### Target elastic constant C44 search in crystals of space group P4/mmm

Sought here is a crystal among 12 crystals of space group P4/mmm with an elastic constant C44 of 161.2 GPa, within 3.0 GPa. Values come from PET-OMat-S in UPET, one candidate at a time.

Known values of the volume per atom, from earlier calculations, for each candidate:

```
candidate,volume per atom (Å³)
Mn6SiGe,11.97
YCoPb5,26.83
Sr2HfPbO6,14.88
Fe2Pd5Pt,14.72
NbRu,16.10
Ti4CN3,9.76
TaMoC2,10.84
Zn4Ni5Sn,12.82
Sr2ZrHfO6,14.35
Mn2Al3Co,12.68
Al5Ni4Pt,12.56
Ba2VSbO6,14.05
```

Among crystals of space group P4/mmm, earlier results show that a larger volume per atom mostly goes with a lower elastic constant C44, and the choice follows this.

For YCoPb5, the first candidate, the elastic constant C44 is 3.0 GPa.

With the value too low, TaMoC2 is tried next for its smaller volume per atom of 10.84 Å³. Result: 123.6 GPa.

Too low. Turning to a smaller volume per atom, the next candidate is Ti4CN3 (9.76 Å³), which gives 162.7 GPa.

With a result matching 161.2 GPa, this crystal is the one looked for. It took three runs.